This search runs through 10 crystals that contain calcium, one calculation at a time, until one has a longitudinal speed of sound of 3.63 km/s, within 0.10 km/s. All calculations use PBEsol in the unnamed code. Each candidate comes with a known mean atomic mass, as listed here.

```
candidate,structure,mean atomic mass (u)
Ca6SiGeO2,P4/mmm,37.32
CaCuBi,Pnma,104.20
Ba2CaNb4PbO12,I4/mmm,54.28
CaIr2O6,P-31m,57.83
Ca3TaO4,Pm-3m,45.65
SrCaRu2O6,P4/mmm,42.58
Ca2In2O5,C2/c,43.31
CaCuBi,P6_3mc,104.20
Ca4Cl5F3,Pm,32.88
Ca3SiSe,Imma,45.46
```

The choice of candidates is guided by what earlier results show for crystals that contain calcium: a higher mean atomic mass usually comes with a lower longitudinal speed of sound.

First in line is Ca4Cl5F3, with a result of 4.22 km/s.

The result is above the target. Turning to a crystal with a higher mean atomic mass, we pick Ca3SiSe (45.46 u) and get 4.59 km/s.

The rule of thumb does not hold for Ca3SiSe, whose result moved away from the target. Other things besides the mean atomic mass matter, so the search continues. To bring the value down toward the target, we take CaIr2O6, with a higher mean atomic mass of 57.83 u. Its result is 4.57 km/s.

To bring the value down toward the target, we take CaCuBi (Pnma), with a higher mean atomic mass of 104.20 u. Its result is 3.58 km/s.

This result is within the tolerance, and so this crystal is the answer to the search.